Searching crystals of four elements for a target Debye temperature

This record follows a search through 13 crystals of four elements for a Debye temperature of 187.2 K, within 20.0 K. Each candidate is calculated in turn with PET-OMat-S, using UPET 0.3.1. Earlier calculations give the volume per atom for every candidate, as shown in the following table.

| candidate | structure | volume per atom (Å³) |
|---|---|---|
| NiMoSiGe | Pmm2 | 13.5 |
| Cu2GeSe2S | Cmc2_1 | 21.0 |
| GaAuAsP | Pmm2 | 22.6 |
| Ta2NbWMo2 | Cmm2 | 17.0 |
| Si3Ge4SnC8 | Fmm2 | 12.0 |
| Zn2AlAgTe4 | I-42m | 30.5 |
| Ba2TiSnO6 | P4mm | 14.1 |
| KHf2FeO6 | Pmmm | 14.5 |
| Sr2VSbO6 | Amm2 | 16.2 |
| BaLiTiH6 | F-43m | 14.0 |
| Sr3HfMn2O9 | P4/mmm | 12.6 |
| Mn2Ni3Pd2Pt | Pmm2 | 13.2 |
| Ti4WCN4 | P3m1 | 10.1 |

For crystals of four elements, earlier results suggest that a larger volume per atom usually comes with a lower Debye temperature, and the search follows this.

For the first candidate, BaLiTiH6, the Debye temperature comes out as 343.4 K. The value is too high, which points to a larger volume per atom. The next choice, Cu2GeSe2S at 21.0 Å³, yields 275.5 K. A straight line through the last two results puts the target at a volume per atom of about 30.1 Å³. Of the remaining candidates, Zn2AlAgTe4 comes nearest (30.5 Å³), and it gives 198.8 K. This crystal is the one the search was for. It took three runs to find it.